The share of Hf replaced by Ti needed for a chosen density of states near the Fermi level in HfN (rock salt)

Target: a density of states near the Fermi level of 0.403 states/eV per atom for HfN (rock salt), with a tolerance of 0.003 states/eV per atom. We vary the share of Hf replaced by Ti and calculate each case with PBEsol in VASP. Any run has to use one of 0, 33.3, 66.7 and 100 %. Settings in between are not available.

The first calculation is at 66.7 %, and it gives 0.396 states/eV per atom. That is too low. One run does not tell us which way to go, so we try 0 % next and get 0.293 states/eV per atom. We stepped the wrong way, so we turn around to 100 %. The result is 0.404 states/eV per atom. That lands within the tolerance around the target 0.403 states/eV per atom, and we stop.